The formation energy of 14 crystals that contain niobium is calculated one candidate at a time, with PBE in VASP, until one reaches -1.215 eV/atom within 0.100 eV/atom.

Values of the mean nearest-neighbour distance, taken from earlier calculations, are listed for all candidates.

```
candidate      structure  mean nearest-neighbour distance (Å)
TaNbO5            Pmn2_1                                 1.89
NbCo6Mo            P-6m2                                 2.49
Li2NbSbO6             R3                                 1.98
NbMo2               Fmmm                                 2.73
Hf2TiNbO8          I-4m2                                 2.15
Na2TaNbN4           C2/m                                 2.22
NbSi2Ge4Pb            Pm                                 2.52
BaNb2P2O11          R-3m                                 1.74
Zr4Ti2NbMoSi8         Cm                                 2.54
NbCoMo2O10          P4mm                                 1.76
Nb4AsP3               C2                                 2.55
TiNb3N4            Pm-3m                                 2.19
Sc2TaNbO8             C2                                 1.95
K2NbAuO4           P-6m2                                 2.15
```

The choice is guided by earlier results for crystals that contain niobium: a larger mean nearest-neighbour distance usually comes with a higher formation energy.

1. The first candidate is Sc2TaNbO8, with a formation energy of -3.105 eV/atom.
2. The value falls short of the target, so the next candidate has a larger mean nearest-neighbour distance. NbCo6Mo, at 2.49 Å, gives -0.129 eV/atom.
3. Drawing a straight line through the two most recent results points to a mean nearest-neighbour distance of roughly 2.29 Å. Among the candidates left, Na2TaNbN4 lies closest, at 2.22 Å, and its calculation returned -0.862 eV/atom.
4. Too high. Next is a crystal with a smaller mean nearest-neighbour distance: Hf2TiNbO8, at 2.15 Å. It gives -3.020 eV/atom.
5. Following a linear estimate, the target should lie at a mean nearest-neighbour distance of about 2.21 Å. No remaining crystal is closer to this than TiNb3N4, at 2.19 Å. Its result is -1.181 eV/atom.

This is within the tolerance, and the search stops at this crystal after five runs.